## Finding the strain along [0001] under uniaxial stress that gives YSc4N5 (R-3m) a target transverse strain

Our aim is a transverse strain of 0.090 % for YSc4N5 (R-3m), within 0.020 %. The setting to vary is the strain along [0001] under uniaxial stress, and each run is a MACE-MPA-0+D3(BJ) calculation in MACE. Runs can be done at -1, -0.5, +0.5 and +1 %, but not at any setting in between or beyond.

The first run, at -1 %, gives 0.182 %. The current result is too high. Given that a crystal that is stretched in one direction usually shrinks across it, the setting +0.5 % is the sensible next step, and it yields -0.084 %.

Drawing a straight line through the last two points puts the target near -0.48 %, so we run at -0.5 %, the closest setting available, and get 0.089 %. That falls close enough to 0.090 %, and the search is done.